I ask at which pressure the volume per atom of AlCuO2 (P6_3/mmc) reaches 9.411 Å³, within 0.040 Å³, and answer this with PBEsol calculations in VASP 6.6.1. Calculations were feasible at 0, 5, 10 and 15 GPa and at no other setting.

At 0 GPa, the first calculation yields 9.927 Å³. At this point my result was too high. It is known that pressure lowers the volume per atom, so the next setting I chose was 5 GPa, and it yielded 9.659 Å³. From a linear estimate based on the last two runs, I expect the target near 9.6 GPa. I run the closest available setting, 10 GPa, and obtain 9.425 Å³. The result agrees with 9.411 Å³ within the tolerance, which concluded the search. In total I made three runs.